# Tuning the volume per atom of Ga3In3As5N (Pm) by strain along [001] under uniaxial stress

Using VASP with PBEsol, I determine at which strain along [001] under uniaxial stress the volume per atom of Ga3In3As5N (Pm) is 23.07 Å³, to within 0.02 Å³. The protocol allows runs at -1.6, -0.8, 0, +0.8 and +1.6 % and at no other settings.

At 0 %, the first calculation yields 22.97 Å³.

The last run left the value too low. Given that stretching a crystal usually gives it more volume, the next setting should be +0.8 %. With it I get 23.06 Å³.

This is close enough to 23.07 Å³, so no further run is needed.